At which pressure does the change in volume per atom of Al3BN4 (Pm) reach -0.955 %, within 0.100 %? Calculations with PBE in VASP answer this. Runs could be performed at 2, 4, 6 and 8 GPa and at no other settings.

At 4 GPa, the first run yields -1.788 %.

With the result too low and no direction yet known, a second run is made at 2 GPa, giving -0.914 %. The target is reached at 2 GPa, which gives -0.914 %.